Finding the strain along [110] under uniaxial stress at which Fe2PCl (P4mm) has a given Fermi velocity

We want the Fermi velocity of Fe2PCl (P4mm) to be 2.28 ×10⁵ m/s, within 0.01 ×10⁵ m/s. The question is which strain along [110] under uniaxial stress gives this. Calculations with rev-vdW-DF2 in VASP 6.6.1 answer it. A calculation is possible at -2, -1, 0, +1 and +2 %, but at no other setting.

The first run is at -1 %. It gives 2.36 ×10⁵ m/s. The value is above the target. We do not yet know the direction. A second run at 0 % gives 2.32 ×10⁵ m/s. The last two runs define a straight line. On it, the target lies at roughly +1.0 %. The closest setting we can use is +1 %, which gives 2.28 ×10⁵ m/s. This is within the tolerance, so the search ends.